The question was at which strain along [001] under uniaxial stress the band gap of BeBr2 (Ibam) would reach 5.670 eV, within 0.007 eV. Calculations with revPBE+D3(BJ) in GPAW 26.7.0 were used to answer it. The atomic positions and cells had been relaxed with PBE+D3(BJ) before the present calculations were made. Only the settings -3, -1.5, 0, +1.5 and +3 % were open to calculation.

A first run was made at 0 %. It gave 5.616 eV. As the result lay below the target and the direction was not yet known, a second run was made at -3 %. This gave 5.670 eV. This result met the target of 5.670 eV within the tolerance, which ended the search after two runs.